A linear thermal expansion coefficient at 300 K of 14.5 ×10⁻⁶/K, with a tolerance of 0.3 ×10⁻⁶/K, is to be found among 8 crystals with the half-Heusler structure. Each candidate is calculated separately with r2SCAN in VASP 6.6.1.

Values of bulk modulus known from earlier calculations are listed below for each candidate:

```
candidate,bulk modulus (GPa)
CoPtSi,221.2
InNiBi,82.1
InNiSb,95.4
InNiSn,96.3
NiSiGe,138.4
PtRhSi,232.9
PtIrSi,259.9
PdPtSi,203.4
```

Among crystals with the half-Heusler structure, linear thermal expansion coefficient at 300 K mostly falls as bulk modulus rises according to earlier results. This trend was used to pick the next candidate.

For PtIrSi, taken as the first candidate, 6.3 ×10⁻⁶/K is obtained.

Too low a value is obtained, so the search moves to a lower bulk modulus. InNiSn, at 96.3 GPa, gives 14.0 ×10⁻⁶/K.

From a straight line through the two most recent results, a bulk modulus of about 85.7 GPa is expected to meet the target. InNiBi, with 82.1 GPa, is nearest among those left and yields 16.5 ×10⁻⁶/K.

The linear estimate based on the last two points gives a bulk modulus of about 93.5 GPa. Among the candidates not yet calculated, InNiSb is closest at 95.4 GPa. It gives 14.6 ×10⁻⁶/K.

The search therefore stops here, since this is the crystal that was sought.